The aim is to find the strain along [100] under uniaxial stress at which the band gap of LuScTa2O8 (Cm) reaches 3.57 eV, within 0.01 eV, using PBE calculations in VASP. Runs are possible only at the following settings: -3, -2, -1 and 0 %.

The search begins at -1 %, which gives 3.60 eV.

The result lies above the target. To find out which way to move, a second run is made at 0 %, giving 3.63 eV.

From the last two runs, a straight line puts the target at about -2.0 %. Closest to that is -2 %, with a result of 3.57 eV.

Being within the tolerance, this result concludes the search.

For reference, all runs carried out so far are collected here in the order they were made.

| strain (%) | band gap (eV) |
|---|---|
| -1 | 3.60 |
| 0 | 3.63 |
| -2 | 3.57 |